To find the pressure that brings the density of Al5GaAs6 (Pmm2) to 3.969 g/cm³ (within 0.005 g/cm³), a series of PBEsol calculations was run in GPAW 26.7.0. Runs are available only at 0, 0.5, 1 and 2 GPa.

The first run, at 0 GPa, gives 3.940 g/cm³. The value so far is too low. Since pressure raises the density, the next run moves to 0.5 GPa, which gives 3.967 g/cm³. This lies within tolerance of the target of 3.969 g/cm³, and the search ends after two runs.